# BaSrTi2O6 (P4/mmm): finding the strain along [001] under uniaxial stress that gives a chosen uniaxial stress

At which strain along [001] under uniaxial stress does the uniaxial stress of BaSrTi2O6 (P4/mmm) come to 1.043 GPa, within 0.200 GPa? I answered this with rigid-ion Morse calculations in LAMMPS 22 Jul 2025. The settings are limited to -1.5, -0.75, +0.75 and +1.5 %, so any run has to use one of them.

At -1.5 %, the first run gave -2.390 GPa. At this point the result was too low. It is known that more stretching needs more tensile stress, and that told me which side to search on. The next setting was -0.75 %, with a result of -1.161 GPa. Drawing a straight line through the last two results, I expected the target near +0.59 %. The closest setting I could use was +0.75 %, which gave 1.069 GPa. Since this lies within the tolerance, no further runs were needed. The search took three runs in total.

All runs mentioned so far are listed below in the order in which they were run.

```
strain (%)	uniaxial stress (GPa)
-1.5	-2.390
-0.75	-1.161
0.75	1.069
```